# Pressure required for a target density in Fe2PdPt (Cmmm)

We want to find the pressure that brings the density of Fe2PdPt (Cmmm) to 13.070 g/cm³, within 0.020 g/cm³. The density is calculated with PBEsol, using GPAW 26.7.0. Runs are possible at 0, 2, 4, 6 and 8 GPa and at no other setting.

We start at 2 GPa, which gives 12.941 g/cm³. So far the result is too low. It is known that pressure raises the density, and this points to 6 GPa as the next setting. That run gives 13.168 g/cm³. A straight line through the last two runs reaches the target at about 4.3 GPa. The nearest available setting is 4 GPa, which gives 13.056 g/cm³. That is within the accepted range of the target, so the search finishes here.

For reference, all runs are collected in the following table in the order they were made.

```
pressure (GPa)	density (g/cm³)
2	12.941
6	13.168
4	13.056
```